### Search over thickness of a film with (010) faces for a target mean nearest-neighbour distance in HfPtSi2 (Pmn2_1)

The thickness of a film with (010) faces is sought at which HfPtSi2 (Pmn2_1) has a mean nearest-neighbour distance of 2.5099 Å (tolerance 0.0030 Å). Runs are done with PET-OMat-S in UPET 0.3.1. The search is confined to 5.7, 11.4, 17.1 and 22.8 Å, since runs are possible at these settings only.

Run 1 at 11.4 Å: 2.5225 Å. This is too high, and the direction is not yet known. A second run at 22.8 Å gives 2.5596 Å. The last step went the wrong way. The next run is on the other side, at 5.7 Å, and gives 2.5084 Å. This is within tolerance of the target, and the search ends.